The minimum direct gap of ZrTi3O8 (P2) should come to 2.857 eV, within 0.008 eV. I searched for the strain along [001] under uniaxial stress that does this, using PBE in VASP 6.6.1. I didn't relax the structures with the method used here. They had been relaxed with r2SCAN beforehand. We can only run it at -1.6, -0.8, 0, +0.8 and +1.6 %.

The starting point was 0 %, which gave 2.775 eV.

That is too low. One run doesn't tell which way to go, so I ran a second one at -0.8 %. It gave 2.814 eV.

A linear estimate from the last two runs puts the target near -1.68 %. I used -1.6 %, the closest setting available. The result was 2.852 eV.

This lies within the tolerance of the target. The search took three runs.